For ScInN2 (Cm), the share of In replaced by Al giving a mean nearest-neighbour distance of 2.243 Å (within 0.009 Å) is determined by PBEsol calculations in VASP 6.6.1. Results can be obtained for 0, 33.3, 66.7 and 100 %, but not for intermediate or other settings.

The run at 33.3 % comes first and gives 2.159 Å.
Since the value is too low and one point gives no direction, 100 % is tried next, giving 2.060 Å.
The last step went the wrong way, so 0 %, on the other side, is next. It gives 2.246 Å.
The result meets the target of 2.243 Å within tolerance, so the search stops here, after three runs.